Target: a transverse speed of sound of 4.60 km/s, within 0.09 km/s, among 15 crystals that contain tantalum. Candidates are run one by one with PET-OMat-S in UPET 0.3.1.

Known volume per atom of the candidates, from earlier calculations, is listed below.

```
candidate   structure  volume per atom (Å³)
Ta4V6SiPb       P-3m1                  15.7
TiTaSi3Ge        C222                  14.9
TaReW2          F-43m                  16.3
Hf2TaNb2C5       C2/m                  11.8
Ta3Ge5           Pmmm                  17.1
Ta2NbAl9         Fmmm                  16.0
Ta2Cu3         I4/mmm                  14.4
TaNbGa6        P4/mmm                  16.1
TaVMoP3          P3m1                  14.6
TaNb3N4          Pmm2                  11.1
Hf5TaN6          P2/m                  11.5
Zr3TaC4         Pm-3m                  12.5
HfTa2C3         P-3m1                  11.6
Ta2NbCN2         P3m1                  11.2
TaMo3CN            Cm                  12.6
```

Guide for crystals that contain tantalum, from earlier results: a larger volume per atom mostly comes with a lower transverse speed of sound.

The search starts with TiTaSi3Ge, which gives 3.88 km/s. The result falls short, so the search moves to a smaller volume per atom: Zr3TaC4 (12.5 Å³) yields 4.54 km/s. This crystal is the one looked for, found after two runs.